**Finding the biaxial strain in the (001) plane that gives NiCu5 (C2/m) the wanted volume per atom**

Goal: the biaxial strain in the (001) plane that brings the volume per atom of NiCu5 (C2/m) to 11.466 Å³, within 0.020 Å³. Each run is a calculation with PET-OMat-S in UPET. The setup allows runs at -2.25, -1.5, -0.75 and 0 %, with no settings in between or beyond these.

I start at 0 %, which gives 11.575 Å³. The value so far is too high. Since stretching a crystal usually gives it more volume, the next run moves to -0.75 %, which gives 11.464 Å³. That is close enough to the target of 11.466 Å³, and the search stops after two runs. To reach exactly 11.466 Å³, the interpolation between runs suggests about -0.736 %.